At which biaxial strain in the (001) plane does the in-plane stress of LaCuSeO (P4/nmm) reach 3.1 GPa, to within 0.3 GPa? Calculations with PET-OMAD-S in UPET answer the question. The available runs cover -2, -1, +1 and +2 % and nothing in between.

A first run at -2 % returns -2.6 GPa.

The value so far is too low. Since more stretching needs more tensile stress, the next setting to try is -1 %, which gives -1.4 GPa.

Treating the change between the last two runs as linear, we expect the target near +2.7 %. The run at +2 %, the nearest available, gives 2.9 GPa.

This lies close enough to the target to end the search.

Listed below, in order of execution, are the runs that the text has just walked through.

```json
[
  {"strain (%)": -2, "in-plane stress (GPa)": -2.6},
  {"strain (%)": -1, "in-plane stress (GPa)": -1.4},
  {"strain (%)": 2, "in-plane stress (GPa)": 2.9}
]
```